## Screening crystals of space group P-4m2 for a target longitudinal speed of sound

Among 11 crystals of space group P-4m2, a crystal is sought whose longitudinal speed of sound equals 7.5 km/s to within 0.1 km/s. Candidates are calculated one after the other with PET-OMAD-S in UPET 0.3.1. The following table lists the volume per atom of the candidates, taken from earlier calculations.

| candidate | volume per atom (Å³) |
|---|---|
| GaIn3P4 | 24.02 |
| GeC3 | 8.52 |
| Y3GaN4 | 16.00 |
| Ga2SbP | 24.01 |
| GaIn3N4 | 14.41 |
| CdZnS2 | 21.84 |
| MgZnS2 | 20.84 |
| Si5Sn3 | 24.99 |
| GaIn3As4 | 26.83 |
| CuInS2 | 20.77 |
| SnC3 | 10.15 |

Among crystals of space group P-4m2, a larger volume per atom has mostly gone with a lower longitudinal speed of sound in earlier results, and the search makes use of this.

1. The first candidate is MgZnS2, whose longitudinal speed of sound comes out as 5.6 km/s.
2. The result lies below the target. Moving to a smaller volume per atom, the next candidate is Y3GaN4, at 16.00 Å³, and it gives 5.6 km/s.
3. With the value too low, SnC3 is chosen next for its smaller volume per atom of 10.15 Å³. Its result is 7.5 km/s.

This crystal is therefore the one sought, and the search ends.